For TaNbCo6 (P-6m2), the aim is a mean nearest-neighbour distance of 2.48 Å within 0.01 Å. The biaxial strain in the (0001) plane is varied, and each setting is calculated with PET-MAD-S 1.6 in UPET 0.3.1. We were able to run the calculations at -2.4, -1.2, 0, +1.2 and +2.4 %, and at no other settings.

We begin at −1.2 %, which yields 2.44 Å.

Because stretching a crystal usually moves its atoms apart, a result that is too low tells us which side of the range to try next. We therefore choose +1.2 % and obtain 2.48 Å.

This is within the tolerance of the target, so the search ends here.